### Finding the biaxial strain in the (001) plane that gives AlIn2SbP2 (I-4m2) the wanted density

I want to know at which biaxial strain in the (001) plane the density of AlIn2SbP2 (I-4m2) comes to 4.578 g/cm³, within 0.006 g/cm³. To find out, I run r2SCAN calculations in VASP. For this question, I am limited to -0.75, 0, +0.75 and +1.5 %.

I start with a run at 0 % and obtain 4.596 g/cm³.

My result is too high at this point. Since stretching a crystal usually lowers its density, the next setting should be +0.75 %. It gives 4.565 g/cm³. Between the neighbouring settings 0 % and +0.75 % the result passes 4.578 g/cm³, but neither of them comes within the tolerance. Of the two, +0.75 % is closer, giving 4.565 g/cm³. If I draw a straight line between them, it meets the target at roughly +0.44 %.